Finding the strain along [010] under uniaxial stress that gives CoCu2SnS4 (Fmm2) a chosen volume per atom

The aim is to find the strain along [010] under uniaxial stress at which the volume per atom of CoCu2SnS4 (Fmm2) reaches 19.925 Å³, within 0.009 Å³. Calculations with PET-OMat-S in UPET answer this. The search is restricted to 0, +1, +2 and +3 %, since runs are possible at these settings alone.

Starting at 0 %, the calculation returns 19.767 Å³. It is known that stretching a crystal usually gives it more volume. With the current value too low, this fixes the side on which the next setting lies. The run at +2 % gave 19.901 Å³. The target has not yet been reached in this direction. Continuing to +3 % gives 19.945 Å³. Between the neighbouring settings +2 % and +3 %, the result passes the target of 19.925 Å³. Neither of the two results is close enough to count. The closest is the one for +3 %, at 19.945 Å³. The target would be reached at about +2.5 % if the result varied linearly between them.